This entry records a search over share of B replaced by Al for BAs (zinc blende). The target is a volume per atom of 23.8 Å³, within 0.5 Å³, and each run is a PET-OMat-S calculation in UPET 0.3.1. The available runs cover 0, 25, 50, 75 and 100 % and nothing in between.

My first calculation is at 75 %. It gives 21.0 Å³.

That is too low, and one run does not tell me which way to go, so I try 100 % next. It gives 23.6 Å³.

This lies close enough to the target of 23.8 Å³, and I stopped after two runs.